Among 11 crystals of four elements, I searched for one with a maximum atomic spin moment within 0.1 μB of 0.6 μB, calculating the candidates one at a time with rVV10 in VASP 6.6.1. For the structures I relied on a prior relaxation with PBEsol.

The following table shows, for every candidate, the density of states near the Fermi level known from earlier calculations.

```
candidate    structure  DOS within 0.2 eV of the Fermi level (states/eV per atom)
CoAu2Pd3Sn2       Pmm2                                                      0.638
GaFe4Os2Sn        Amm2                                                      0.997
ZnCuSn2O6           R3                                                      0.408
HfTi2CrN4         Pmmm                                                      0.399
MnFe2Ni2Pt3       Pmmm                                                      0.890
Fe2Ni2Pt3Ir       Pmmm                                                      0.953
MnFe2Co3Ni2       Pmmm                                                      1.085
Sr2TiFeO6       P4/mmm                                                      0.199
Fe2Co3Ni2Pt       Pmmm                                                      0.777
Al4CoNi2Ru        Pmmm                                                      0.350
Fe2Ni2CuPt3       Pmmm                                                      0.891
```

I relied on a trend seen in earlier results for crystals of four elements: where the density of states near the Fermi level is higher, the maximum atomic spin moment is mostly larger as well.

I started with Al4CoNi2Ru, which gives 0.3 μB. The result lies below the target, so the next candidate was ZnCuSn2O6, with a higher density of states near the Fermi level of 0.408 states/eV per atom. Its result is 0.6 μB. So this is the crystal that the search was meant to find, reached after two runs.